### Finding a target density in crystals that contain sulfur

Goal: among 14 crystals that contain sulfur, find one whose density is 5.0 g/cm³ within 0.2 g/cm³. Calculations use r2SCAN+rVV10 in the unnamed plane-wave code, one crystal at a time. We already have the mean atomic mass for each crystal, listed below.

```
candidate         structure  mean atomic mass (u)
WS2            2H-MoS2 type                  82.7
MoS2           3R-MoS2 type                  53.4
HfS3                 P2_1/m                  68.7
EuS               rock salt                  92.0
PtS2                    R3m                  86.4
CoPS3                  C2/m                  37.2
WS2                     R3m                  82.7
LaAlS3     cubic perovskite                  52.4
MoS2               P6_3/mmc                  53.4
MgS             zinc blende                  28.2
KScS2                P4/nmm                  37.0
SiS2           2H-MoS2 type                  30.7
GaS                P6_3/mmc                  50.9
LaTlS2               P4/mmm                 101.9
```

Earlier results for crystals that contain sulfur show that a higher mean atomic mass mostly goes with a higher density. This guides the choice.

1. First candidate: LaTlS2, with 6.3 g/cm³.
2. This is too high, so we pick a crystal with a lower mean atomic mass: PtS2, at 86.4 u. It gives 8.1 g/cm³.
3. Against the rule of thumb, PtS2 moves away from the target. The mean atomic mass is not all that matters. Since the result is too high, the next candidate has a lower mean atomic mass: GaS, at 50.9 u, giving 3.9 g/cm³.
4. Below target. HfS3 has a higher mean atomic mass, 68.7 u, and gives 5.6 g/cm³.
5. Since the result is too high, the next candidate has a lower mean atomic mass: MoS2 (3R-MoS2 type), at 53.4 u, giving 4.9 g/cm³.

This crystal is the one we were looking for.